Biaxial strain in the (001) plane required for a specified density in ZrHfTi2O8 (Pmmm)

For ZrHfTi2O8 (Pmmm), the biaxial strain in the (001) plane is varied until the density equals 5.86 g/cm³ within 0.02 g/cm³. Each run is a PET-OMat-S calculation in UPET 0.3.1. Calculations can be carried out for -2, -1, 0, +1 and +2 % only, and at no other setting.

The search starts at 0 %, which gives 5.76 g/cm³.

Stretching a crystal usually lowers its density. With the value too low, this points to −1 % as the next setting. Result: 5.86 g/cm³. The result meets the target of 5.86 g/cm³ within tolerance. The search ends after two runs.